Calculations at the HSE06 level with VASP were used to find the pressure for which the change in volume per atom of SrSnO3 (Imma) equals -2.773 % to within 0.200 %. Only the settings 2.5, 5, 7.5 and 10 GPa could be sampled in the calculations.

A value of -4.092 % resulted from the initial run at 7.5 GPa. The value was too low. To establish the direction of the change, a further run was carried out at 2.5 GPa, which gave -1.468 %.

A straight line through the last two runs reaches the target at about 5.0 GPa. The nearest available setting, 5 GPa, gave -2.827 %. With this value, the target is reproduced within the tolerance, and the search was terminated.